# Screening crystals that contain aluminium for volume per atom

Calculations with SG4 in VASP 6.6.1 determine the volume per atom of 12 crystals that contain aluminium, one at a time, until one comes to 12.109 Å³, within 0.500 Å³.

Known values of the mean atomic mass for all candidates are given below.

\begin{tabular}{lrr}
\hline
candidate & structure & mean atomic mass (u) \\
\hline
AlRu & CsCl type & 64.0 \\
Al6AsN5 & P31m & 25.6 \\
AlTlAsP & R3m & 84.3 \\
AlCuSeS & I2\_12\_12\_1 & 50.4 \\
AlInAu6 & P4/mmm & 165.5 \\
AlN & wurtzite & 20.5 \\
MgAlGaO4 & Imma & 26.4 \\
Al2Cu & I4\_1/amd & 39.2 \\
Ba2Al3GaO8 & P3 & 39.5 \\
LaAlO3 & R-3c & 42.8 \\
AlCuPd2 & Pmmm & 75.8 \\
Al4GaAs3P2 & I-4m2 & 46.4 \\
\hline
\end{tabular}

Earlier data on crystals that contain aluminium show that the volume per atom is mostly larger where the mean atomic mass is higher. This holds for crystals that contain aluminium and directs the search. The first candidate is Al4GaAs3P2, with a volume per atom of 21.699 Å³. Since the value is above the target, AlN is chosen for its lower mean atomic mass of 20.5 u. Its result is 10.389 Å³. Linear estimation places the target at a mean atomic mass near 24.4 u. Among the candidates left, Al6AsN5 lies nearest, at 25.6 u, and its result is 11.856 Å³. This is the crystal that was looked for, and the search ends.